**What biaxial strain in the (0001) plane brings the maximum zone-centre phonon frequency without LO shift of Si5Sn (P3m1) to a target value**

To find the biaxial strain in the (0001) plane at which the maximum zone-centre phonon frequency without LO shift of Si5Sn (P3m1) comes to 489.8 cm⁻¹ (within 1.0 cm⁻¹), I ran PET-OMAD-S calculations in UPET 0.3.1. As for the grid, it covers -2.4, -1.2, 0, +1.2 and +2.4 % and nothing in between, since no other settings could be run.

First try: 0 %, which gives 473.9 cm⁻¹. Since the value is too low and a single point gives no direction, I tried -2.4 % next, which gives 490.1 cm⁻¹. That is within tolerance of the target, so the search stops here. To hit 489.8 cm⁻¹ exactly, interpolation between runs suggests about -2.36 %.